A search is made among 12 films that contain magnesium for an ionisation energy of 3.3 eV, within 0.2 eV. One candidate at a time is calculated, with HSE06 in the unnamed code. Values of band gap from earlier calculations are given for each candidate in the table below.

```
candidate,crystal structure,film,band gap (eV)
Mg2InCuS4(100),I-42m,11.2 Å,2.4
MgZn2N2(10-11),P-3m1,7.7 Å,1.4
Mg2CdHgTe4(11-20),P3m1,6.9 Å,2.6
MgHgTe2(110),I-42d,9.1 Å,2.2
MgNiO3(0001),R-3,9.0 Å,3.3
Mg2C(111),antifluorite,9.4 Å,1.2
La2MgMnO6(11-20),R-3,5.5 Å,3.0
Mg2V2O7(110),C2/m,5.0 Å,4.5
MgTiO3(11-20),R3c,5.1 Å,5.0
MgZn2Hg2Te5(100),I-4m2,4.5 Å,2.2
Mg2SbN3(110),Cmc2_1,5.1 Å,1.9
Mg3N2(10-10),P6_3/mmc,6.0 Å,1.4
```

The choice was guided by earlier results for films that contain magnesium: where the band gap is larger, the ionisation energy is mostly higher as well.

The first candidate is MgZn2N2(10-11), with an ionisation energy of 4.4 eV.

Too high. Next comes Mg2C(111), whose band gap is smaller (1.2 eV). Result: 3.2 eV.

This crystal is the one sought, and the search ends.